We want the minimum direct gap of Na2H2SO (Pm) to equal 4.005 eV, within 0.004 eV. The setting we vary is the strain along [001] under uniaxial stress. Each run is an r2SCAN calculation in VASP 6.6.1. Keep in mind how the structures were prepared. They were relaxed earlier with LDA. Only the following settings can be chosen for a run: -0.8, 0, +0.8 and +1.6 %.

Let us start with 0 %. The result is 4.064 eV.
We are too high. A single run cannot show the right direction. The second run, at -0.8 %, gives 4.088 eV.
Draw a straight line through the last two runs. It reaches the target at about +1.97 %. The nearest available setting is +1.6 %, which gives 4.006 eV.
We have hit the target within the tolerance. The search is over.

Every run we made so far appears in the table below. The runs are listed from first to last.

```
strain (%)  minimum direct gap (eV)
0                             4.064
-0.8                          4.088
1.6                           4.006
```